Finding the biaxial strain in the (0001) plane at which CaMg2Sb2 (P-3m1) reaches a target band gap

Calculations with PBEsol in VASP 6.6.1 are used to find the biaxial strain in the (0001) plane at which the band gap of CaMg2Sb2 (P-3m1) equals 0.724 eV to within 0.008 eV. Within this work, runs are possible at -0.5, 0, +0.5 and +1 % and at no other settings.

The first run, at 0 %, gives 0.674 eV.
This is too low, and a single run does not show which way to go, so a second run is made at +0.5 %. It gives 0.620 eV.
From a straight line through the last two points, about -0.46 % should reach the target. Running at the nearest setting, -0.5 %, gives 0.729 eV.
Here the tolerance is met, and the search stops after three runs in total.